### A target Young's modulus among crystals that contain molybdenum

Which of 9 crystals that contain molybdenum has a Young's modulus of 129.8 GPa, within 7.0 GPa? Candidates are calculated one at a time, using MACE-MPA-0 in MACE.

The table lists the volume per atom for each candidate. The values come from earlier calculations.

```
candidate       structure  volume per atom (Å³)
PdMoSi       half-Heusler                 16.41
ReWMo2As4P4            P1                 15.69
NbMo2Si6             C222                 13.85
NbMoC              P4/nmm                 13.15
TaMo3C4             Pm-3m                 10.68
Re3MoO12             Pmmm                 13.80
NbNi6Mo             P-6m2                 12.18
Ti2Nb2MoC5           R-3m                 10.73
NbRu6Mo             P-6m2                 14.70
```

Among crystals that contain molybdenum, a larger volume per atom mostly goes with a lower Young's modulus. Earlier results show this. The choice of candidate follows it.

The opening candidate, NbRu6Mo, yields 334.0 GPa. The value lies above the target. A candidate with a larger volume per atom is needed. PdMoSi, at 16.41 Å³, gives 127.7 GPa. The result matches 129.8 GPa. This crystal is the answer.